**Volume per atom across crystals that contain rhenium and choice of a crystal with the wanted value**

Among 11 crystals that contain rhenium, one with a volume per atom of 11.7 Å³ to within 0.2 Å³ was sought. Candidates were calculated one at a time with PBEsol in Quantum ESPRESSO 7.5.

For each candidate, the known mean atomic mass is given in the following table.

```
candidate          mean atomic mass (u)
RuRe (P3m1)                         144
ZrHfV2Re2 (Imm2)                    124
Zn4GaRe (F-43m)                      86
ReW3 (Immm)                         184
Be4GaRe (F-43m)                      49
ZrVRe (Imma)                        109
InAgRe2 (P4/mmm)                    149
ZnRe (CsCl type)                    126
RuRe (R-3m)                         144
Y3ReO8 (Cmcm)                        48
Ba2MgReO6 (Fm-3m)                    58
```

In earlier results for crystals that contain rhenium, a higher mean atomic mass usually came with a larger volume per atom. Candidates were selected with this in mind. For InAgRe2, the first candidate, the result is 16.2 Å³. As the value is above the target, Be4GaRe is chosen next for its lower mean atomic mass of 49 u, and it gives 9.8 Å³. A linear estimate from the last two results places the target near a mean atomic mass of 79 u, so Zn4GaRe, at 86 u the closest among those left, is calculated next. It yields 13.8 Å³. Next, Ba2MgReO6 is chosen, since its mean atomic mass of 58 u lies nearest to 67 u, where a straight line through the last two results meets the target. It gives 13.0 Å³. No crystal meeting the criterion was found. Taken together, the computed results and the search rule place the required mean atomic mass between 49 u and 58 u, and none of the candidates not yet computed lies in this window. The nearest value obtained was 13.0 Å³, for Ba2MgReO6.